## The mean nearest-neighbour distance of Zn5Te4S (R3m) as a function of biaxial strain in the (0001) plane

For Zn5Te4S (R3m), we seek the biaxial strain in the (0001) plane at which the mean nearest-neighbour distance equals 2.546 Å within 0.002 Å, using PBEsol calculations in VASP 6.6.1. For reference, the available settings are -1.2, 0, +1.2 and +2.4 %, and no others.

A first run is made at 0 %. The result is 2.533 Å. So far the result is too low, and stretching a crystal usually moves its atoms apart. The search therefore continues with +1.2 %, and the value becomes 2.547 Å. This lies within the tolerance, so the search ends after two runs. By interpolation, the value would equal 2.546 Å at about +1.11 %.